## A wanted Debye temperature sought among crystals of space group P-42_1m

Which of 11 crystals of space group P-42_1m has a Debye temperature of 192 K, within 20 K, is determined with PBEsol in VASP, the Debye temperature being calculated for one candidate at a time. Values of the volume per atom, obtained in earlier calculations, are given for each candidate in the following table.

| candidate | volume per atom (Å³) |
|---|---|
| BaTe3 | 33.37 |
| BaS3 | 24.01 |
| MgSb2O6 | 11.66 |
| HfSnO4 | 12.31 |
| HfGeO4 | 10.88 |
| GeSnO4 | 10.78 |
| BaSe3 | 26.94 |
| RuWO4 | 10.74 |
| ZrGeO4 | 11.06 |
| SnSiO4 | 9.92 |
| BaTeS2 | 25.50 |

Earlier results for crystals of space group P-42_1m show that a larger volume per atom mostly goes with a lower Debye temperature. This is used to guide the choice. A Debye temperature of 722 K is obtained for the first candidate, SnSiO4. The result exceeds the target, and a candidate with a larger volume per atom is therefore chosen, namely BaTe3 (33.37 Å³). It yields 181 K. The crystal sought is thus found after two runs.